Among 13 crystals that contain gallium, a crystal with an effective electron mass of 0.37 mₑ, within 0.02 mₑ, is sought. Each candidate is calculated in turn with PBE using GPAW. The geometries used here had been relaxed with PBEsol. For each candidate, the band gap from previous calculations is given in the table below.

| candidate | band gap (eV) |
|---|---|
| GaInCu2O4 (P2/m) | 0.52 |
| Sr2GaSbO6 (Fm-3m) | 1.12 |
| AlGa3Ag4Te4Se4 (C2) | 0.49 |
| ScAlGa2S6 (R3) | 1.53 |
| Al2GaIn2As2P3 (Pm) | 0.71 |
| AlGa6InO12 (P1) | 2.21 |
| Al2Ga3N5 (Imm2) | 2.69 |
| Y2GaN3 (P3m1) | 0.62 |
| MgZnGa4O8 (F-43m) | 2.94 |
| Ga2InAs2P (Imm2) | 0.39 |
| Al2GaInS6 (R3) | 1.69 |
| Ga3In3As2P4 (Cm) | 0.43 |
| LuGaO3 (R3c) | 3.49 |

Among crystals that contain gallium, those with a larger band gap have mostly had a larger effective electron mass in earlier results, and the search uses this as a guide.

1. First, Ga2InAs2P is calculated. Its effective electron mass is 0.04 mₑ.
2. The value lies below the target, so Al2Ga3N5, whose band gap is larger at 2.69 eV, is calculated next. It gives 0.23 mₑ.
3. With the result too low, the search turns to a larger band gap. LuGaO3, with 3.49 eV, gives 0.37 mₑ.

The target of 0.37 mₑ is met by LuGaO3, at 0.37 mₑ. The search took three runs.